At which strain along [001] under uniaxial stress does the transverse strain of Sr2NiTeO6 (I4/m) come to -0.326 %, within 0.030 %? We answer this with PBE calculations in the unnamed plane-wave code. The available settings are -1, -0.5, +0.5 and +1 %. No others can be used.

The first run is at -0.5 %. It gives 0.160 %. The value so far is too high. We know that a crystal that is stretched in one direction usually shrinks across it. The next setting is therefore +1 %. It gives -0.323 %. The target of -0.326 % is met within the tolerance. The search stops here.